# Setting the strain normal to the plane of Zn3TeSeS (P3m1) by biaxial strain in the (0001) plane

Calculations with PBE in GPAW were run to find the biaxial strain in the (0001) plane that brings the strain normal to the plane of Zn3TeSeS (P3m1) to -0.4 %, within 0.1 %. At present, runs can be set up at -1.5, -0.75, +0.75 and +1.5 % only.

Starting at -0.75 %, the calculation yields 0.4 %. Because a crystal that is stretched in a plane usually gets thinner across it, a value that is too high calls for a move toward +0.75 %. The run there gives -0.4 %. With this, the search is complete after two runs.